Search over biaxial strain in the (001) plane for a target mean nearest-neighbour distance in Co3NiSi8 (Cmmm)

The aim is to find the biaxial strain in the (001) plane that brings the mean nearest-neighbour distance of Co3NiSi8 (Cmmm) to 2.284 Å, within 0.002 Å. We answer this with PET-OMAD-S in UPET 0.3.1. The available settings are limited to -2.4, -1.6, -0.8 and 0 %.

The search begins at 0 %, which gives 2.293 Å. The current value is too high. Since stretching a crystal usually moves its atoms apart, the next run uses -1.6 % and gives 2.271 Å. A straight line through the last two runs reaches the target at about -0.65 %. The nearest available setting is -0.8 %, which gives 2.283 Å. This satisfies the tolerance, and the search concludes.

The table below lists all runs described above in the order in which we performed them.

| strain (%) | mean nearest-neighbour distance (Å) |
|---|---|
| 0 | 2.293 |
| -1.6 | 2.271 |
| -0.8 | 2.283 |